Searching crystals of space group R-3m for a wanted Debye temperature

Here we search 10 crystals of space group R-3m for a Debye temperature of 183.18 K. The tolerance is 30.00 K. We calculate one candidate after the other with PBEsol in VASP 6.6.1. Earlier calculations give the mean nearest-neighbour distance of each candidate. Here they are.

| candidate | mean nearest-neighbour distance (Å) |
|---|---|
| Pb5TeSe4 | 3.069 |
| BaPbF6 | 2.173 |
| Cs2Cd2I3Br3 | 3.070 |
| LiBiSe2 | 2.829 |
| Mg2HfB6 | 2.004 |
| ZnGeN2 | 2.078 |
| ScTi2B6 | 1.969 |
| NaLuS2 | 2.720 |
| YTlTe2 | 3.144 |
| NiRu | 2.557 |

We can lean on earlier results for crystals of space group R-3m. In those, crystals with a larger mean nearest-neighbour distance mostly had a lower Debye temperature. The choice follows this trend.

First candidate: NaLuS2. Its Debye temperature is 309.08 K.

That is too high. So next we pick a crystal with a larger mean nearest-neighbour distance: LiBiSe2, at 2.829 Å. It gives 223.97 K.

Too high. The next candidate should have a larger mean nearest-neighbour distance. We choose Pb5TeSe4, whose mean nearest-neighbour distance is 3.069 Å, and get 201.58 K.

The search is over after three runs: this crystal is the one we were looking for.